### Finding the strain along [001] under uniaxial stress that gives BP (zinc blende) a target phonon-limited hole mobility at 300 K across the stress

We look for the strain along [001] under uniaxial stress at which BP (zinc blende) has a phonon-limited hole mobility at 300 K across the stress of 1295 cm²/(V s), within 40 cm²/(V s), and run PBEsol calculations in Quantum ESPRESSO to find it. The mobility also draws on other calculations: HSE06 bands from VASP, and GGA electron–phonon couplings from Quantum ESPRESSO. Runs exist only at the following settings: 0, +0.8, +1.6 and +2.4 %.

The first run, at 0 %, gives 1025 cm²/(V s). The search opens at the extreme setting, and the result falls short of the target. Settings on one side are all that is left, and the next run, at +0.8 %, yields 1305 cm²/(V s). With this result inside the tolerance, the search is complete.